**A screen of crystals of three elements for a chosen mean nearest-neighbour distance**

Which of 9 crystals of three elements has a mean nearest-neighbour distance of 2.660 Å, within 0.030 Å? The mean nearest-neighbour distance is calculated for one candidate at a time with PET-OMat-S in UPET 0.3.1. The mean atomic mass of each candidate is already known and is listed below.

```
candidate  structure  mean atomic mass (u)
BSbN2            R3m                  40.1
MnCuTe2        P-3m1                  93.4
AgRhIr2         P3m1                 148.8
Al3Co2Ir      P4/mmm                  65.2
GaAgTe2        P-4m2                 108.2
Re2MoO9         Cmmm                  51.0
Si3Pb5C4          Pm                  97.4
Ag3BiS3          R3c                  89.8
Ga2BiAs        P-4m2                 105.8
```

Among crystals of three elements, a higher mean atomic mass has mostly gone with a larger mean nearest-neighbour distance in earlier results. This trend guides the choice of candidates. The search begins with BSbN2, which gives 1.737 Å. To bring the value up, the next candidate should have a higher mean atomic mass. The choice is GaAgTe2, at 108.2 u, which gives 2.726 Å. By a straight line through the two latest results, the target lies near a mean atomic mass of 103.7 u. So next is Ga2BiAs, at 105.8 u: 2.603 Å. The search ends here without a match. Judging by the results so far and the rule that guided the search, the wanted crystal should have a mean atomic mass between 105.8 u and 108.2 u, yet none of the untried candidates falls in that range. The closest result came from Ga2BiAs, at 2.603 Å.